Finding the biaxial strain in the (10-10) plane that gives SiBPN4 (R3) the volume per atom I want

The aim is to locate the biaxial strain in the (10-10) plane for which the volume per atom of SiBPN4 (R3) comes to 12.21 Å³ within 0.06 Å³, using PBEsol in VASP 6.6.1. The calculations can only be done at 0, +1.5, +3 and +4.5 %, not at values in between.

At +3 %, the first result is 12.36 Å³. The value so far is too high, and since stretching a crystal usually gives it more volume, the next setting to try is +1.5 %, which gives 12.08 Å³. The search ends without a match. Between +1.5 % and +3 %, two adjacent settings, the result passes through 12.21 Å³, but neither falls within the tolerance. The nearer of the two is +1.5 %, giving 12.08 Å³, and a linear estimate places the target near +2.2 %.